Here the question is which of 9 crystals of space group C2/m has a density of states near the Fermi level of 0.56 states/eV per atom, within 0.01 states/eV per atom. To answer it, I calculate the density of states near the Fermi level with rev-vdW-DF2 in CP2K 2026.2, one crystal at a time. All structures come from an earlier relaxation with r2SCAN.

For every candidate I already know the mean atomic mass, as the following table shows.

| candidate | mean atomic mass (u) |
|---|---|
| Al2WMo | 83.44 |
| ZrTa3C4 | 85.26 |
| WMo3 | 117.92 |
| WMo2 | 125.25 |
| HfTa3C4 | 96.17 |
| NbW2Mo3 | 124.74 |
| ScBN2 | 20.95 |
| Zr3HfN4 | 63.52 |
| WMo5 | 110.60 |

Among crystals of space group C2/m, a higher mean atomic mass mostly goes with a higher density of states near the Fermi level, as earlier results show. This tells me which candidate to try.

My first calculation is for ZrTa3C4, and it gives 0.30 states/eV per atom.

Since the value is too low, I choose a crystal with a higher mean atomic mass, namely WMo2 at 125.25 u. Its result is 0.56 states/eV per atom.

With this crystal I have found the one with 0.56 states/eV per atom, after two runs in all.